## Which strain along [010] under uniaxial stress brings SrSnO3 (Pnma) to the wanted band gap

The question was at which strain along [010] under uniaxial stress the band gap of SrSnO3 (Pnma) reaches 2.237 eV, within 0.007 eV. I answered it with r2SCAN calculations in VASP. Before these calculations, I relaxed the structures with PBE. Keep in mind that the calculations can only be done at -1, 0, +1 and +2 %.

Starting at 0 %, the calculation gave 2.300 eV. The value was above the target, so I added a run at +1 % to see the direction. That gave 2.258 eV. Still short of the target after a step the right way, I tried +2 %, which gave 2.221 eV. Neither of the adjacent settings +1 % and +2 % gets within the tolerance, although 2.237 eV lies between what they give. The best of them is +2 %, with 2.221 eV. By linear interpolation the target would be reached at about +1.6 %, which is not one of the available settings.